At which biaxial strain in the (001) plane does the strain normal to the plane of SiGe2Pb (P-4m2) reach 0.50 %, within 0.10 %? Calculations with rev-vdW-DF2 in VASP are used to answer this. Calculations are available at -1, -0.5, +0.5 and +1 % and at no other settings.

The search opens with a run at -1 %, which gives 0.94 %. With the current result too high, the next step follows from the fact that a crystal that is stretched in a plane usually gets thinner across it. That step is -0.5 %, and its value is 0.47 %. Since this falls within the tolerance, the search is complete. If the runs are interpolated, the setting for exactly 0.50 % comes out at about -0.532 %.